## Finding the share of Si replaced by Ge at which Si (diamond) reaches a target Debye temperature

We wanted to find the share of Si replaced by Ge at which the Debye temperature of Si (diamond) came to 370.64 K, within 9.00 K, and answered this with PBEsol calculations in GPAW 26.7.0. Runs could be carried out only at 0, 37.5, 50, 87.5 and 100 %, so the search was restricted to these settings.

A first run was made at 50 %. It gave 450.49 K. Too high, but one run alone did not reveal which way to move. A run at 100 % followed and gave 347.95 K. Drawing a straight line through the last two results, we estimated the target at about 89 %. We ran at 87.5 %, the nearest available setting, and obtained 371.29 K. With the result inside the tolerance around the target of 370.64 K, the search finished after three runs.